Runs with PET-OMat-S in UPET were used to locate the strain along [0001] under uniaxial stress at which the volume per atom of CoSnO3 (R-3) equals 11.67 Å³ to within 0.01 Å³. Only -3, -2, -1 and 0 % are available as settings for the runs.

The first run is at 0 % and gives 11.80 Å³. So far the value is too high. The next setting follows from the fact that stretching a crystal usually gives it more volume, which points to -1 %. Its result is 11.74 Å³.

The straight line through the two most recent points crosses the target at about -2.2 %. Running at -2 %, the nearest option, gives 11.67 Å³. That meets the target within the tolerance, and the search ends there.